Finding the pressure that gives TaNb5N6 (P-6m2) a chosen volume per atom

At what pressure does the volume per atom of TaNb5N6 (P-6m2) reach 10.43 Å³, to within 0.03 Å³? We answer this with calculations using PBE in VASP 6.6.1. The choice is restricted to 0, 5, 10 and 20 GPa, since these are the only settings at which a run can be made.

Starting at 0 GPa, we find 10.72 Å³. So far the value is too high. Physics gives a clear hint here: pressure lowers the volume per atom. Following that hint, we move to 5 GPa and obtain 10.56 Å³. A straight line through the last two runs reaches the target at about 9.1 GPa. The nearest setting available is 10 GPa, which gives 10.41 Å³. This is within the tolerance, and the search ends here after three runs.